We determine, with PBE in GPAW, the biaxial strain in the (0001) plane at which WSi2 (P6_222) attains a volume per atom of 13.150 Å³ to within 0.040 Å³. The accessible settings are restricted to -4.5, -3, -1.5 and 0 %.

A first calculation at 0 % yields 13.651 Å³. The current value is too high, and stretching a crystal usually gives it more volume. The search therefore moves to −3 %, with 13.132 Å³. This is within tolerance, and the search ends. An exact 13.150 Å³ would follow at about −2.90 %, interpolated between runs.